For Rb2CaHfSe4 (C2/m), find the strain along [100] under uniaxial stress that gives a volume per atom of 28.835 Å³, within 0.030 Å³. Method PBEsol, program VASP. Runs are possible only at 0, +1.2, +2.4 and +3.6 %.

Beginning at 0 %: 28.325 Å³.

So far the value is too low. It is known that stretching a crystal usually gives it more volume, so the next run uses +1.2 % and gives 28.493 Å³.

A straight line through the last two results points to about +3.6 %. +3.6 % is the nearest setting and gives 28.855 Å³.

This lies within tolerance. No further runs are needed.